# Adjusting the pressure to bring MgZnO2 (P-4m2) to a target lattice parameter c

Aim: find the pressure at which MgZnO2 (P-4m2) has a lattice parameter c of 4.428 Å (tolerance 0.010 Å). Method: PBEsol, run in Quantum ESPRESSO. Calculations are limited to the settings 0, 4, 8 and 12 GPa.

At 8 GPa the result is 4.353 Å.
4 GPa next, because the value is too low and pressure usually shortens the lattice parameters. Result: 4.421 Å.
Inside the tolerance, so search finished. Total: two runs.